**Finding the biaxial strain in the (0001) plane that gives InAg (R-3m) a target density**

For InAg (R-3m), we search for the biaxial strain in the (0001) plane that gives a density of 9.23 g/cm³ within 0.02 g/cm³, using PBEsol in VASP. A run is possible at 0, +1, +2 and +3 %, and at no setting in between or beyond.

The search begins at +1 %, which gives 9.12 g/cm³.

So far the result is too low. Because stretching a crystal usually lowers its density, the next run uses 0 % and obtains 9.23 g/cm³.

This value falls within the tolerance of the target, so the search ends here after two runs.